## The minimum direct gap of crystals of space group I-4 compared with a target value

Sought: a crystal among 12 crystals of space group I-4 whose minimum direct gap is 2.334 eV, within 0.100 eV. The minimum direct gap is obtained with PBEsol in VASP, for one candidate at a time.

For each candidate, the volume per atom had already been calculated. These values are collected in the table below.

```
candidate,volume per atom (Å³)
HfSi4C5,11.29
AgSiBO4,11.15
SiSnS4,24.55
Si5GeN8,9.88
BeAg2SnS4,20.55
LiSiBS4,17.98
MgZn4S5,19.88
InCuSn2P4,23.07
AlTlHgTe4,33.10
Si5PbN8,10.70
Si5SnN8,10.44
ZrTiS4,26.20
```

For crystals of space group I-4, earlier results indicate that the minimum direct gap mostly falls as the volume per atom rises. Candidates were therefore chosen on this basis.

For the first candidate, SiSnS4, a value of 2.218 eV is found. The last value lies below the target. Moving to a smaller volume per atom, InCuSn2P4 (23.07 Å³) is calculated, and 0.184 eV is obtained. Against expectation, InCuSn2P4 gives a value further from the target. The volume per atom thus does not account for everything, and further candidates are calculated. A crystal with a smaller volume per atom is required, as the last value is too low. Si5GeN8, whose volume per atom is 9.88 Å³, yields 3.779 eV. A crystal with a larger volume per atom is required, as the last value is too high. MgZn4S5, whose volume per atom is 19.88 Å³, yields 2.317 eV. The target of 2.334 eV is matched within the tolerance by this crystal, and the search was closed after four runs.